Pressure as a means of setting the density of HfC (rock salt)

This study identifies, by calculation, the pressure required for the density of HfC (rock salt) to equal 13.42 g/cm³ within 0.04 g/cm³. All runs use PET-OMAD-S as implemented in UPET 0.3.1. Runs are available exclusively at 0, 4, 8 and 12 GPa, and no intermediate settings were examined.

At 4 GPa, the first run returns 13.14 g/cm³.
The result to date is too low. It is established that pressure raises the density, so the search continues with 8 GPa, for which a value of 13.34 g/cm³ is obtained.
Moving further in the same direction, to 12 GPa, is required, as the last step did not go far enough. The result is 13.54 g/cm³.
Neither of the neighbouring settings 8 GPa and 12 GPa reproduces 13.42 g/cm³ within the tolerance, although their results lie on either side of it. The closest value, 13.34 g/cm³, is that of 8 GPa. A linear estimate between the two places the target at about 9.6 GPa.